The task: find the biaxial strain in the (0001) plane that gives Ti2PBr (P-6m2) a Fermi velocity of 2.304 ×10⁵ m/s, within 0.040 ×10⁵ m/s. We use MS2 in GPAW 26.7.0. PBE provides the relaxed crystal structures that these calculations start from. Only the settings -1, 0, +1 and +2 % are available for a run, and the search stays within them.

At 0 %, the first calculation yields 2.427 ×10⁵ m/s. The value is too high, but one run cannot tell us the direction. So we try +1 % and obtain 2.238 ×10⁵ m/s. Between 0 % and +1 %, which sit next to each other among the settings, the result crosses 2.304 ×10⁵ m/s. Neither value lies within the tolerance, so the search ends without a match. +1 % gives the nearest result, 2.238 ×10⁵ m/s. Interpolating linearly, the target falls at about +0.7 %.